We want to know at which pressure the volume per atom of Ta (bcc) reaches 17.80 Å³, within 0.06 Å³. We answer this with r2SCAN calculations in GPAW. Runs are available at 0, 4, 8, 12 and 16 GPa and at no other settings.

At 8 GPa, the starting point, the calculation yields 17.50 Å³.

The value obtained so far is too low. Since pressure lowers the volume per atom, the next run uses 0 GPa, which gives 18.17 Å³.

Drawing a straight line through the last two points puts the target near 4.4 GPa. We run the closest available setting, 4 GPa, and obtain 17.82 Å³.

That is within the tolerance, and the search stops here, after three runs in total.

The table below lists every run described above, in the order in which it was made.

```
pressure (GPa),volume per atom (Å³)
8,17.50
0,18.17
4,17.82
```